For ZrTiCrN3 (Imm2), the mean nearest-neighbour distance depends on the biaxial strain in the (001) plane. The aim is to find the setting that gives 2.1066 Å within a tolerance of 0.0007 Å, and PBE calculations in Quantum ESPRESSO 7.5 are used for this. Only a limited set of settings is available for the calculations, namely -0.5, 0, +0.5 and +1 %.

At 0 %, the calculation yields 2.1113 Å. The next setting is fixed by the observation that stretching a crystal usually moves its atoms apart. As the present value is too high, the run is made at -0.5 %. It gives 2.1065 Å. This value is accepted, as it lies within the tolerance of the target.